Among 13 crystals that contain selenium, one with a density of 7.314 g/cm³, within 0.100 g/cm³, is sought. Candidates are calculated one at a time with PBE in SIESTA 5.4.2.

The candidates, with their known mean atomic mass:

```
candidate,mean atomic mass (u)
TaSbSe4 (Cmmm),103.10
HgSe2 (Pa-3),119.51
HgPt2Se3 (P-3m1),137.94
Mg2Cd2SeS3 (P3m1),56.07
Zn3CdSe4 (P3m1),78.05
Ge6SeS5 (C2/m),56.25
Zn4CdSeS4 (Cm),58.11
Pd2Te2SeS (Pm),96.51
Cs2Y2Cd2TeSe5 (Amm2),99.24
NbTl3Se4 (I-43m),127.74
Hg5TeSeS3 (R3m),130.57
TiTa2PbSe8 (Cm),104.06
Zn4SeO3 (Amm2),48.56
```

The choice is guided by earlier results for crystals that contain selenium: where the mean atomic mass is higher, the density is mostly higher as well.

First candidate: Zn4CdSeS4, giving 4.326 g/cm³. Since the value is too low, the search moves to a higher mean atomic mass: TiTa2PbSe8 (104.06 u), giving 6.152 g/cm³. A straight line through the last two results puts the target at a mean atomic mass of about 133.30 u. Of those left, Hg5TeSeS3 comes nearest (130.57 u) and gives 7.311 g/cm³. The value falls inside the tolerance, so the search stops with this crystal.